## On the strain along [110] under uniaxial stress required for a given mean nearest-neighbour distance in Ba2TaFeO6 (P4/mmm)

This page records a search for the strain along [110] under uniaxial stress that brings the mean nearest-neighbour distance of Ba2TaFeO6 (P4/mmm) to 2.131 Å (tolerance 0.001 Å), using r2SCAN as implemented in GPAW 26.7.0. Runs can be carried out at -4.5, -3, -1.5 and 0 % and at no other settings.

A first calculation at 0 % gives a value of 2.150 Å. So far the value is too high. It is known that stretching a crystal usually moves its atoms apart. The search therefore continues with -3 %, and the result is 2.141 Å. The last step went in the right direction but not far enough, so the next run is at -4.5 %, which gives 2.131 Å. The result is within the tolerance, so no further runs are needed. The search required three runs in total.

The following table gives all runs described above, in the order in which they were made.

| strain (%) | mean nearest-neighbour distance (Å) |
|---|---|
| 0 | 2.150 |
| -3 | 2.141 |
| -4.5 | 2.131 |